Which strain along [010] under uniaxial stress brings YZnIn (Imma) to the target transverse strain?

Using PBE in VASP 6.6.1, we look for the strain along [010] under uniaxial stress at which YZnIn (Imma) has a transverse strain of -0.626 %, give or take 0.070 %. The settings we can compute are limited to -3, -1.5, +1.5 and +3 %.

At -3 %, the first run gives 0.773 %. So far the result is too high. We know that a crystal that is stretched in one direction usually shrinks across it, and that points the search toward +1.5 %. The run with +1.5 % gave -0.350 %. Following a straight line through the last two runs, the target falls at about +2.6 %. So the next run is at +3 %, the nearest available setting, giving -0.664 %. This is close enough to the target of -0.626 %, and the search ends after three runs.

Below is the full list of runs described so far, in the order in which they were made.

| strain (%) | transverse strain (%) |
|---|---|
| -3 | 0.773 |
| 1.5 | -0.350 |
| 3 | -0.664 |